Solution: choosing one of the crystals that contain strontium by its formation energy

The task is to pick from 11 crystals that contain strontium one whose formation energy is -2.6867 eV/atom, to within 0.1000 eV/atom. I run revPBE calculations in SIESTA 5.4.2 for one candidate after another. For each candidate I already know the volume per atom from earlier calculations:

\begin{tabular}{lr}
\hline
candidate & volume per atom (Å³) \\
\hline
SrCaTi2O6 (Cmcm) & 12.04 \\
SrAg4Bi2 (R-3m) & 26.30 \\
SrYPt4C4 (F222) & 14.84 \\
SrTiO3 (cubic perovskite) & 12.44 \\
Sr2TiTaO6 (Fm-3m) & 13.10 \\
Sr2HfTiN4 (C2/m) & 14.00 \\
Sr2HfSnO6 (Fm-3m) & 14.41 \\
BaSrRu2O6 (Imm2) & 13.16 \\
Sr2VO4 (I4/mmm) & 13.71 \\
SrAg4Sb2 (R-3m) & 25.01 \\
Sr3Ca (Cu3Au type) & 48.65 \\
\hline
\end{tabular}

Among crystals that contain strontium, a larger volume per atom has mostly gone with a higher formation energy in earlier results, and this guides my choice. I begin with SrAg4Sb2 and get a formation energy of -0.3346 eV/atom. Too high. I move to a smaller volume per atom and choose SrCaTi2O6 (12.04 Å³), which gives -3.1829 eV/atom. A linear estimate from the last two results gives a volume per atom of about 14.30 Å³. The closest remaining candidate is Sr2HfSnO6 (14.41 Å³), which yields -2.6874 eV/atom. That matches the target of -2.6867 eV/atom within the tolerance, so I stop here.